Our question concerns Zr3Ag3Hg2 (Pmm2): which pressure yields a lattice parameter a of 4.974 Å within 0.005 Å? We proceed by running PET-MAD-S 1.6 calculations in UPET. Since calculations could be done at 0, 2, 4 and 8 GPa only, the question must be answered among these values.

We begin at 0 GPa and obtain 5.004 Å.

The value so far is too high. Since pressure usually shortens the lattice parameters, the next setting to try is 2 GPa, which gives 4.977 Å. Since this is within the tolerance of the target value, the search is complete after two runs.